To locate the pressure that brings the minimum direct gap of B6PN5 (P-6m2) to 0.91 eV (tolerance 0.01 eV), we carried out a series of PBE0 calculations with Quantum ESPRESSO. The crystal structures had previously been relaxed with r2SCAN+D3(BJ). Calculations are available only at the following settings: 0, 2, 4 and 8 GPa.

We began at 0 GPa, which yields 0.95 eV. The first run used the extreme setting and returned a value that was too high. This left settings on a single side of it, of which 4 GPa was tried next. The result was 0.87 eV. A straight line through the last two runs reaches the target at about 2.0 GPa. The nearest available setting, 2 GPa, gives 0.91 eV. The tolerance is thus satisfied, and the search terminates after three runs.